Which of 12 films that contain germanium has an ionisation energy of 4.49 eV, to within 0.05 eV? To answer this, the ionisation energy is calculated for one candidate at a time, with PBEsol in SIESTA 5.4.2. Each candidate's band gap, known from earlier work of this kind, is given in the table that follows.

| candidate | crystal structure | film | band gap (eV) |
|---|---|---|---|
| Ge2SnTe3(010) | Cm | 8.5 Å | 0.6 |
| Al4GeO8(001) | C2/m | 7.6 Å | 1.7 |
| Si2Ge3Sn(100) | I-4m2 | 4.0 Å, H-capped | 1.5 |
| Ge15P2N18(0001) | – | 8 Å, P at the surface | 0.9 |
| SiGeSn2(11-20) | P3m1 | 6.4 Å, H-capped | 1.6 |
| SiGeSn(100) | C2/m | 12.4 Å, H-capped | 0.5 |
| GePb2C(11-20) | R3m | 4.1 Å | 0.5 |
| Ge7C(11-20) | P3m1 | 7.6 Å | 0.2 |
| Si3GeSn2(100) | Imm2 | 6.2 Å, H-capped | 1.1 |
| Mg2GeSe3(11-20) | P-3m1 | 3.9 Å | 2.2 |
| Ge3SnTe4(010) | Cm | 10.6 Å | 0.4 |
| GeTe(001) | rock salt | 8.5 Å | 0.4 |

The choice is guided by earlier results for films that contain germanium, in which those with a larger band gap mostly have a higher ionisation energy as well.

1. For the first candidate, SiGeSn2(11-20), the ionisation energy comes out at 4.93 eV.
2. As the result lies above the target, the next choice is Si3GeSn2(100), with a smaller band gap of 1.1 eV. It gives 4.55 eV.
3. Assuming a straight line through the last two results gives an estimated band gap of 1.0 eV. Of the candidates still open, Ge15P2N18(0001), with 0.9 eV, is closest. It gives 5.64 eV.
4. With Ge15P2N18(0001) the value moved in the wrong direction, which shows that band gap does not decide everything. The search continues. Since the value exceeds the target, the next candidate should have a smaller band gap. This is Ge7C(11-20), at 0.2 eV, which yields 4.52 eV.

The result fits the target, so this is the crystal in question. In all, four runs were made.